We search among 10 crystals that contain tin for one with a minimum direct gap of 2.148 eV. A difference of 0.050 eV is allowed. Each candidate is calculated in turn with LDA in VASP 6.6.1. The atomic positions and cells had been relaxed with PBE+D3(BJ) before these runs. We start from the mean atomic mass, which is known for all candidates:

| candidate | mean atomic mass (u) |
|---|---|
| Sn5Se8S2 (P-3m1) | 85.96 |
| ZrSn3S8 (P2/m) | 58.65 |
| ZnSnO2 (P4mm) | 54.02 |
| Ca2CdSnCl8 (P4mm) | 49.57 |
| PtSn2S6 (P-3m1) | 69.43 |
| SnPb3O4 (Pm) | 100.54 |
| HfSnSeS3 (P3m1) | 78.73 |
| HfSn2Se2S4 (Cm) | 78.01 |
| SnSb2O6 (R3) | 50.91 |
| HfSn2SeS5 (Cm) | 72.80 |

For crystals that contain tin, earlier results link mean atomic mass and minimum direct gap. Where the mean atomic mass is higher, the minimum direct gap is mostly smaller. This helps us pick candidates.

The first candidate is ZrSn3S8. Its minimum direct gap comes out as 0.762 eV.

The value is below the target. Next comes Ca2CdSnCl8, whose mean atomic mass is lower at 49.57 u. The result is 2.177 eV.

It is within the tolerance, so the search ends with this crystal.